This entry looks for the biaxial strain in the (001) plane at which MnO (I-4m2) has an in-plane stress of 1.6 GPa, within 0.2 GPa. The runs use LDA in the unnamed plane-wave code. Only -1.5, -0.75, +0.75 and +1.5 % can be used as settings.

The first run, at +1.5 %, gives 2.1 GPa. The value so far is too high. It is known that more stretching needs more tensile stress. The next setting is therefore -0.75 %. It gives -1.0 GPa. The target is bracketed by -0.75 % and +1.5 %. A run at +0.75 %, inside that range, gives 1.0 GPa. The target of 1.6 GPa is bracketed by +0.75 % and +1.5 %. These are adjacent settings. Neither result lies within the tolerance. +1.5 % gives the closest value, 2.1 GPa. On a straight line between the two, the target is reached at about +1.16 %.